This entry seeks the share of Ni replaced by Pt at which ScNi5 (P6/mmm) has a density of 15.97 g/cm³. A deviation of 0.40 g/cm³ is accepted. The runs use r2SCAN in VASP. Only the settings 0, 20, 60, 80 and 100 % are available for runs.

A first calculation at 20 % yields 9.80 g/cm³. The value is too low. One run gives no direction. The second run, at 80 %, yields 14.90 g/cm³. By a linear estimate, the target lies near 93 %. The next run uses 100 %, which is nearest. It gives 16.08 g/cm³. The result matches the target of 15.97 g/cm³ within the tolerance. The search stops after three runs.

The table below lists all runs in the order in which they were made.

| share replaced (%) | density (g/cm³) |
|---|---|
| 20 | 9.80 |
| 80 | 14.90 |
| 100 | 16.08 |